The question is at which thickness of a film with (100) faces the minimum direct gap of Si3Pb2C5 (C2) comes to 0.538 eV, within 0.004 eV. It is settled by PBE calculations run in CP2K 2026.2. Calculations are available at 3.7, 7.5, 11.2 and 15 Å and at no other settings.

First run at 15 Å gives 1.030 eV. Result too high at the extreme setting used first. Only one side is left to try, starting with 11.2 Å: 1.004 eV.

Right direction, but too short a step. Going further, to 3.7 Å, gives 0.527 eV. Target bracketed by 3.7 Å and 11.2 Å. Next run at 7.5 Å, between them: 0.538 eV. Target reached within the tolerance after four runs, so no further runs are needed.